Target: a formation energy of -0.30 eV/atom, within 0.05 eV/atom. Candidates: 17 crystals that contain gallium. Method: PET-OMAD-S in UPET, one calculation at a time.

Candidates and their known mean atomic mass:

| candidate | structure | mean atomic mass (u) |
|---|---|---|
| AlGa5In2P8 | P3m1 | 53.31 |
| Ga4In3P7 | R3m | 60.01 |
| Y2AlGaN4 | P2/m | 41.32 |
| AlGaInSb3 | P3m1 | 96.13 |
| Y2Sc2GaN5 | R3m | 40.75 |
| GaPd | P2_13 | 88.07 |
| ScGaSb2 | P3m1 | 89.55 |
| Ga4In4Bi4SbAs3 | R3m | 120.04 |
| Sc2GaN3 | Cm | 33.61 |
| AlGa2As2P | I-4m2 | 57.87 |
| Al2Ga3Sb5 | Imm2 | 87.19 |
| Ga3In2SbAs4 | Cm | 86.03 |
| GaB2SbAs2 | I-4m2 | 60.49 |
| Sc6AlGa3N10 | Amm2 | 32.30 |
| GaIn4As4P | I-4m2 | 85.97 |
| AlGaIn6Sb4As4 | Pm | 98.27 |
| YSc2Ga3N6 | C2/m | 39.34 |

Earlier results for crystals that contain gallium show a trend. Those with a higher mean atomic mass mostly have a higher formation energy. This guides the choice.

AlGaInSb3 is calculated first. It gives -0.09 eV/atom.

The last result is too high. So a crystal with a lower mean atomic mass is next: GaIn4As4P, with 85.97 u. It gives -0.21 eV/atom.

Too high. Next comes a crystal with a lower mean atomic mass, GaB2SbAs2 (60.49 u). Result: 0.13 eV/atom.

With GaB2SbAs2 the result got worse, not better. So the mean atomic mass is not the whole story. The search continues. Since the result is too high, the next candidate has a lower mean atomic mass. This is Y2Sc2GaN5, with 40.75 u. Its result: -1.56 eV/atom.

Linear estimate from the last two results: a mean atomic mass of about 55.47 u. The nearest remaining candidate is AlGa5In2P8 (53.31 u). Result: -0.34 eV/atom.

The result is within the tolerance. The search ends with this crystal.